### Which crystal fits? A target elastic constant C11 among crystals of space group R3m that contain carbon

There are 14 crystals of space group R3m that contain carbon to choose from. We look for one with an elastic constant C11 of 118.3 GPa, within 10.0 GPa. The elastic constant C11 is calculated with PET-OMAD-S in UPET, one candidate at a time. For each candidate, the formation energy is already known from previous calculations. The table collects them.

| candidate | formation energy (eV/atom) |
|---|---|
| Ga2CS | −0.07 |
| HfVCN | −1.14 |
| Al2CS | −0.45 |
| Si7SnC8 | −0.07 |
| Si4Ge4SnC | 0.27 |
| HfTi4CN4 | −1.76 |
| TaMoCN | −0.59 |
| TiNbSiC | −0.70 |
| TaSi4C5 | −0.11 |
| Si7PbC8 | 0.06 |
| TiTaSiC | −0.69 |
| Si9C | 0.17 |
| TaNbVC2 | −0.57 |
| Si7GeC8 | −0.18 |

Earlier results for crystals of space group R3m that contain carbon show a trend. Those with a higher formation energy mostly have a lower elastic constant C11. We use this to choose the next candidate.

The first candidate is Al2CS. Its elastic constant C11 comes out as 218.7 GPa. We are above the target. Next is Si7SnC8, with a higher formation energy of −0.07 eV/atom. Its result is 425.6 GPa. The result for Si7SnC8 moved away from the target. This goes against the rule of thumb. So the formation energy is not all that counts. We continue the search. We are above the target. Next is Si4Ge4SnC, with a higher formation energy of 0.27 eV/atom. Its result is 117.8 GPa. The value agrees with 118.3 GPa within the tolerance. So this crystal is the one we wanted.